This memo tracks a search: for Sn5Se3S7 (single layer), what share of Sn replaced by Ge brings the lattice parameter b to 31.2328 Å within 0.1000 Å? Each run uses PBEsol in VASP 6.6.1. We can run the calculations at 0, 40, 60, 80 and 100 % and at no other settings.

First up is 60 %, giving 30.7565 Å.

This falls short of the target, but from one run the direction is unclear. A run at 40 % gives 31.1659 Å. The search ends here, since this is within the tolerance. Total: two runs.